Search for the biaxial strain in the (111) plane at which SiO2 (Fd-3m) reaches a set maximum zone-centre phonon frequency without LO shift

Aim: the biaxial strain in the (111) plane that brings the maximum zone-centre phonon frequency without LO shift of SiO2 (Fd-3m) to 1196.03 cm⁻¹, within 2.00 cm⁻¹. Method: PBEsol in the unnamed plane-wave code. The protocol allows runs at -1, -0.5, 0, +0.5 and +1 % and at no other settings.

At +1 %, the first calculation yields 1166.83 cm⁻¹. 0 % is my second choice: the first run sat at one end of the available settings and returned a value that was too low, so the remaining options all lie on one side. The run with 0 % gives 1184.43 cm⁻¹. I estimate the target at about −0.66 % with a straight line through the previous two runs. Running at −0.5 %, the nearest setting, I obtain 1196.09 cm⁻¹. This is within the tolerance, so I stop here.